This page records a search among 15 crystals that contain zinc for a mean nearest-neighbour distance of 2.9536 Å, with a tolerance of 0.0300 Å. Each candidate is calculated in turn with PBE in SIESTA. For every candidate, the mean atomic mass is known in advance and is listed below.

```
candidate	structure	mean atomic mass (u)
ZnCd7Te4S4	R3m	93
Zn4Te2SeS	P3m1	78
Zn4GaInOs2	R-3m	103
TaZn2	cubic Laves	104
BaCaLi2Zn2	Amm2	54
La2ZnNiSb4	P-4m2	111
Mg3ZnO4	Cmmm	25
BaZn2As2	I4/mmm	84
La2ZnNiSe6	R-3	88
Hf4ZnAl2Ga4Ag	P-1	102
Li2ZnGe	Cmcm	38
ZnTe	zinc blende	96
Zn4SiGe2SnN8	P1	42
Zn8Te3Se2S3	Pm	72
NaLaZn2Ag2	Cm	85
```

For crystals that contain zinc, previous results suggest that the mean nearest-neighbour distance is usually larger when the mean atomic mass is higher. This steers the search.

Starting with ZnTe, the result is 2.7052 Å.

The value falls short of the target, which points to a higher mean atomic mass. The next candidate is La2ZnNiSb4, with 111 u, giving 2.9478 Å.

This is the crystal in question, found after two runs.